At which strain along [11-20] under uniaxial stress does the volume per atom of GaInAsN (R3m) come to 18.56 Å³, within 0.02 Å³? Calculations with PBEsol in VASP 6.6.1 are used to answer this. The available settings are limited to -3, -1.5, 0, +1.5 and +3 %.

At 0 %, the first calculation gives 18.69 Å³. The next run uses -3 % and gives 18.44 Å³. It was chosen because the value so far is too high and stretching a crystal usually gives it more volume. The linear estimate from the last two runs is about -1.6 %. The closest setting that can be run is -1.5 %, and it gives 18.56 Å³. With this result the target of 18.56 Å³ is met within the tolerance, after three runs in total.